This search looks for the pressure that brings the Grüneisen parameter of CsF (rock salt) to 1.62 within 0.02. All runs use PET-OMAD-S in UPET. Runs are possible at 0, 1, 2 and 3 GPa only, so the answer has to be one of these settings.

The first run, at 3 GPa, gives 1.39. With the first setting already at the limit of the range and its result too low, every remaining candidate lies on one side. Next in line is 2 GPa, with a result of 1.52. Linear estimation from the last two runs gives about 1.2 GPa. At 1 GPa, the closest setting available, the result is 1.62. With this value inside the tolerance, the search stops after three runs.